The aim is to establish, by PBE+D3(BJ) calculations in VASP 6.6.1, the biaxial strain in the (0001) plane at which the mean nearest-neighbour distance of MoSe2 (P6_3/mmc) equals 2.5360 Å to within 0.0007 Å. Only the settings 0, +0.5, +1 and +1.5 % are available for calculation.

The first run, at +1 %, gives 2.5344 Å. The result stands too low, and stretching a crystal usually moves its atoms apart. On that basis +1.5 % is chosen next and gives 2.5378 Å. No available setting is acceptable. The results for +1 % and +1.5 %, adjacent in the range, lie either side of the target of 2.5360 Å but both outside tolerance. +1 % gives the nearer value, 2.5344 Å, and linear interpolation suggests about +1.24 %.